Among 13 crystals that contain carbon, the one sought has an estimated Vickers hardness of 6.2 GPa, allowing 1.0 GPa. Its estimated Vickers hardness is obtained candidate by candidate with GFN1-xTB in tblite. Each candidate's bulk modulus, taken from earlier calculations, is shown in the following table.

```
candidate          bulk modulus (GPa)
Si5CN8 (I-4)                    240.7
Si4GeC5 (Cm)                    196.6
Si3Ge5Sn2C10 (C2)               175.8
Si4SnC5 (P3m1)                  199.4
Si2Ge5C (P-42m)                  84.9
Si4Ge5Sn2C (Cm)                  77.6
Si5SnC6 (C2)                    194.8
SiC3 (P-4m2)                    314.3
Si5SnC6 (P31m)                  192.8
SiGe7Sn2C10 (C2)                166.2
SiGe5C2 (P-42m)                  96.6
Si6SnC (R3m)                     97.8
GeC3 (P-4m2)                    291.3
```

Earlier results for crystals that contain carbon show that those with a higher bulk modulus mostly have a higher estimated Vickers hardness. This guides the choice among the candidates.

1. Starting with GeC3 gives 30.4 GPa.
2. Too high a value calls for a lower bulk modulus. The candidate Si2Ge5C, with 84.9 GPa, is calculated next and gives 5.7 GPa.

That value meets the target of 6.2 GPa, so this crystal is the one looked for.